Finding the biaxial strain in the (0001) plane at which SrSb2O6 (P-31m) attains a chosen volume per atom

At what biaxial strain in the (0001) plane does SrSb2O6 (P-31m) reach a volume per atom of 14.86 Å³, within 0.03 Å³? I addressed this with a series of PBE calculations in VASP. Calculations can be carried out only at the following settings: -3.6, -2.4, -1.2 and 0 %.

The first run, at 0 %, gave 15.07 Å³.

It is known that stretching a crystal usually gives it more volume. As my value so far was too high, I moved to -1.2 %, where the calculation gave 14.87 Å³.

This lies within the tolerance around the target of 14.86 Å³, so I ended the search after two runs.